Ni (fcc): finding the strain along [111] under uniaxial stress that gives the wanted uniaxial stress

The task: find the strain along [111] under uniaxial stress at which Ni (fcc) has a uniaxial stress of 4.057 GPa, within 0.500 GPa. We use OFR2 in VASP 6.6.1 for each run. Pick from -1.5, -0.75, +0.75 and +1.5 %. Those are the only settings we can run.

Our first setting is +1.5 %. It gives 5.233 GPa. With the value too high, we look to what we know: more stretching needs more tensile stress. This points to +0.75 %, which gives 2.654 GPa. So no setting hits the target. The target, 4.057 GPa, falls between the results for +0.75 % and +1.5 %, two neighbouring settings, but both miss by more than the tolerance. The best we have is +1.5 %, which gives 5.233 GPa. A straight line between the two results would reach the target near +1.16 %.